Finding the pressure at which Re (hcp) reaches a target volume per atom

For Re (hcp), we look for the pressure that gives a volume per atom of 14.517 Å³ within 0.010 Å³. Each run is a calculation with PBEsol in SIESTA. Only the settings 0, 2, 4, 6 and 8 GPa can be used in the calculations.

At 0 GPa, the calculation yields 14.583 Å³. It is known that pressure lowers the volume per atom. With the present value too high, the search therefore continues with 2 GPa, and the result is 14.514 Å³. With this value the target of 14.517 Å³ is met within the tolerance, and the search is finished.